Which share of Ga replaced by Al gives Ga2Au (antifluorite) a volume per atom of 18.016 Å³, within 0.030 Å³? Calculations with PBEsol, carried out in VASP, settle this. Calculations are available only at 0, 37.5, 50, 75 and 100 %.

At 0 %, the first calculation gives 18.797 Å³. The first run used an extreme setting, and its value was too high. Only settings on one side therefore remain. The next run uses 37.5 %. It gives 18.296 Å³. Drawing a straight line through the two latest points places the target near 58 %. The run is made at 50 %, the nearest available setting, and gives 18.163 Å³. The last two runs define a straight line that meets the target at roughly 64 %. The setting 75 % lies closest to this. It gives 18.099 Å³. The last step went the right way but not far enough. The next run is at 100 %, further on. It gives 18.016 Å³. With this value the target is reached within the tolerance. The search is complete.